Which of 11 crystals that contain indium had a band gap of 0.301 eV, within 0.070 eV? The band gap was calculated for one candidate at a time with r2SCAN in VASP 6.6.1. Before these calculations, the crystal structures had been relaxed with PBEsol.

The known mean atomic mass of the candidates is shown in the following table.

```
candidate	mean atomic mass (u)
ScAlGaInN4 (Imma)	39.1
In2Ni2CuAg (Amm2)	86.4
AlGa2InAs4 (P-4m2)	72.6
AlInS3 (P6_3/mmc)	47.6
Cr4GaInC2 (P-6m2)	52.1
AlGaIn3As5 (Cm)	81.6
InCuAg2 (P3m1)	98.5
AlIn2SbP2 (Imm2)	73.4
In2Ni3PBr (R3m)	73.8
ScInN2 (P-3m1)	46.9
GaIn5As5P (Cm)	87.5
```

For crystals that contain indium, earlier results suggested that a higher mean atomic mass usually meant a smaller band gap, so the search followed that lead.

The search began with ScAlGaInN4, which gave 2.509 eV.

Since the value was above the target, GaIn5As5P was tried next, with a higher mean atomic mass of 87.5 u. The result was 0.305 eV.

With that result, the search had found its crystal after two runs.